For In2SbAs (P3m1), the question is at which pressure the lattice parameter c reaches 7.41 Å, within 0.01 Å. Calculations with optB88-vdW in CP2K 2026.2 answer it one run at a time. It helps to keep in mind that the calculations cover just 0, 1.5, 3 and 4.5 GPa, and nothing beyond these settings.

The search opens at 0 GPa, with a result of 7.49 Å.

The value so far is too high. Since pressure usually shortens the lattice parameters, the next setting to try is 1.5 GPa, on the side this points to. It gives 7.41 Å.

The value now falls within the accepted range around the target, so the search is complete after two runs.